# Selection of a crystal with a required band gap from crystals that contain indium

Which of 11 crystals that contain indium has a band gap of 0.951 eV, to within 0.100 eV? Candidates are calculated one after another with rev-vdW-DF2 in CP2K 2026.2. Previous calculations give the following values of the mean nearest-neighbour distance for the candidates.

```
candidate      structure  mean nearest-neighbour distance (Å)
Sc3InO6               Pm                                 2.06
InSb         zinc blende                                 2.88
GaIn5As3P3          P3m1                                 2.58
NaInCl4             R-3m                                 2.67
GaInSbAs             R3m                                 2.66
Al3InSbP3           Pmm2                                 2.46
GaIn4Sb2As3           Cm                                 2.66
LiInF4              Cmmm                                 2.03
LiIn2Rh          Heusler                                 2.82
ScZnInO4             R3m                                 2.05
InBN2              I-42d                                 1.76
```

The search is guided by earlier results for crystals that contain indium: in these, a larger mean nearest-neighbour distance is mostly accompanied by a smaller band gap.

The initial calculation, for GaIn5As3P3, returns 0.000 eV. With the value too low, Al3InSbP3 is chosen next for its smaller mean nearest-neighbour distance of 2.46 Å. The calculation returns 0.919 eV. The result is within the tolerance, and the search ends with this crystal.